At what biaxial strain in the (100) plane does the mean nearest-neighbour distance of Si3Ge3N8 (C2) reach 1.7798 Å, to within 0.0010 Å? This question is addressed here by calculations with PET-OMAD-S in UPET. The set of settings at which calculations were possible is limited to 0, +1.5, +3 and +4.5 %.

Calculated at 0 %, the value is 1.7643 Å.

At this stage the result is too low. It is known that stretching a crystal usually moves its atoms apart, and the search therefore moves to +3 %. This setting gives 1.7792 Å. Since this agrees with the target of 1.7798 Å to within the tolerance, the search concludes after two runs.